Locating the strain along [001] under uniaxial stress at which Si3Ge2PbC2 (Cmm2) attains a given volume per atom

Using tblite with GFN1-xTB, we determine the strain along [001] under uniaxial stress at which the volume per atom of Si3Ge2PbC2 (Cmm2) comes to 17.150 Å³, allowing a tolerance of 0.010 Å³. Runs are limited to -3, -2, -1 and 0 %, and no intermediate settings are available.

The initial calculation at 0 % yields 17.283 Å³. So far the value is too high. It is known that stretching a crystal usually gives it more volume. The search therefore moves to -2 %, which gives 17.153 Å³. This agrees with the target of 17.150 Å³ within the tolerance, and the search ends after two runs.